Finding a crystal with a given maximum zone-centre phonon frequency without LO shift among crystals of space group R3m

This search goes through 9 crystals of space group R3m to find one with a maximum zone-centre phonon frequency without LO shift of 575 cm⁻¹, within 10 cm⁻¹. Candidates are calculated one by one with MACE-MPA-0, using MACE 0.3.16. Before choosing, we collect what is already known. Earlier calculations provide the bulk modulus for each candidate:

```
candidate    bulk modulus (GPa)
Li4ZnRh2Pb                66.04
Mg3Zn4O7                 123.72
Sn4SeS7                   38.55
MgScGa3CdO8              151.19
Si9Sn                     79.40
CuGeSbSe                  49.00
TaGaC2                   151.88
In5SbAs4                  48.18
Zn5Te2SeS2                48.57
```

Among crystals of space group R3m, a higher bulk modulus mostly goes with a higher maximum zone-centre phonon frequency without LO shift, as earlier results show. We use this to choose among the candidates.

1. We start with MgScGa3CdO8, which gives 671 cm⁻¹.
2. The result is above the target. The next choice is a crystal with a lower bulk modulus: Mg3Zn4O7, at 123.72 GPa. It gives 573 cm⁻¹.

This crystal meets the target of 575 cm⁻¹ within the tolerance. The search ends here, after two runs.